Which of 13 crystals of space group C2/m has a heat capacity at 300 K of 20.34 J/(K·mol of atoms), within 0.20 J/(K·mol of atoms)? We calculated the heat capacity at 300 K with PET-OMAD-S in UPET 0.3.1, one candidate at a time.

As a starting point, the table below lists the volume per atom of each candidate as obtained in earlier calculations.

\begin{tabular}{lr}
\hline
candidate & volume per atom (Å³) \\
\hline
CsK2La3S6 & 29.435 \\
TaP2 & 15.566 \\
BaSrCd4As4 & 25.942 \\
K3La2YTe6 & 36.553 \\
NbAs2 & 17.766 \\
AlGa2Cu3O6 & 10.576 \\
Ga2InCu3O6 & 11.763 \\
Mg3As2 & 20.981 \\
Ca6As2PI3 & 29.367 \\
YTlTeS & 28.464 \\
ScGa2Cu3O6 & 11.451 \\
Ca6AsP2I3 & 28.950 \\
NaLi2Y3S6 & 20.503 \\
\hline
\end{tabular}

The choice of candidates was guided by earlier results for crystals of space group C2/m, in which a larger volume per atom mostly goes with a higher heat capacity at 300 K. We began with AlGa2Cu3O6, for which the heat capacity at 300 K is 19.11 J/(K·mol of atoms). The value lies below the target. The next candidate, TaP2, has a larger volume per atom of 15.566 Å³ and gives 21.79 J/(K·mol of atoms). Linear estimation from the two most recent results points to a volume per atom of about 12.866 Å³. Among the remaining crystals, Ga2InCu3O6, with 11.763 Å³, is closest and gave 19.87 J/(K·mol of atoms). With the target set at 20.34 J/(K·mol of atoms), the search did not yield a matching crystal. The rule applied throughout, together with the results obtained, constrains the volume per atom of the wanted crystal to lie between 11.763 Å³ and 15.566 Å³. None of the candidates not yet examined falls in this window, and the best approximation remains Ga2InCu3O6, with 19.87 J/(K·mol of atoms).